### Searching crystals of space group P6_3/mmc for a target elastic constant C11

Goal: find among 11 crystals of space group P6_3/mmc one with an elastic constant C11 of 351.8 GPa within 10.0 GPa. Candidates are calculated one after another using PBEsol in the unnamed plane-wave code. Earlier calculations give the volume per atom for every candidate. These values are listed here.

```
candidate  volume per atom (Å³)
LiNbCl3                    27.4
Nb2GaC                     14.2
GaInO3                     11.5
RbTlTe2                    36.3
LiNbF3                     17.4
Rb3Cr2Cl9                  26.3
V2AlN                      11.4
Hf2GaC                     15.9
LiNbBr3                    32.0
Ta2Al3C4                   11.1
ZrAlNi2                    14.3
```

Known trend for crystals of space group P6_3/mmc: as volume per atom rises, elastic constant C11 mostly falls. The choice of candidates follows this. Starting candidate: GaInO3, with 279.4 GPa. The result is below the target. Ta2Al3C4 has a smaller volume per atom (11.1 Å³) and is tried next. It gives 446.5 GPa. That is too high. Next comes a crystal with a larger volume per atom: V2AlN, at 11.4 Å³. It gives 356.7 GPa. This is the crystal that was looked for. The search ends here.